The target is a band gap of 1.045 eV, with a tolerance of 0.080 eV. The candidates are 11 sheets that contain selenium. The band gap comes from r2SCAN+D3(BJ) calculations in GPAW 26.7.0, one crystal at a time.

The mean nearest-neighbour distances of the candidates come from earlier calculations. They are as follows.

\begin{tabular}{lrr}
\hline
candidate & form & mean nearest-neighbour distance (Å) \\
\hline
SnSe2 & 4 layers & 2.71 \\
GaInSe2 & turned 180°, Se over Se & 2.55 \\
ZrSnSe2S2 & single layer & 2.60 \\
Hf3Se5S & 2 layers & 2.61 \\
BiSbTeSe2 & single layer & 2.90 \\
Ga4TeSeS2 & single layer & 2.43 \\
Ga2SeS & single layer & 2.40 \\
GaSe & parallel, Se over Se & 2.45 \\
CdSnTeSe & 3 layers & 2.75 \\
Ga3InSe4 & single layer & 2.48 \\
GeSe2 & single layer & 2.55 \\
\hline
\end{tabular}

Earlier results for sheets that contain selenium show that a larger mean nearest-neighbour distance mostly goes with a smaller band gap. This guides the choice of candidates.

1. First candidate: CdSnTeSe, with a band gap of 0.000 eV.
2. The result is below the target. The next candidate should have a smaller mean nearest-neighbour distance. GaInSe2, at 2.55 Å, gives 1.680 eV.
3. The last two points, joined by a straight line, reach the target near a mean nearest-neighbour distance of 2.63 Å. Hf3Se5S is the nearest candidate left (2.61 Å). It gives 0.986 eV.

The search ends with this crystal, after three runs. Its result is within the tolerance.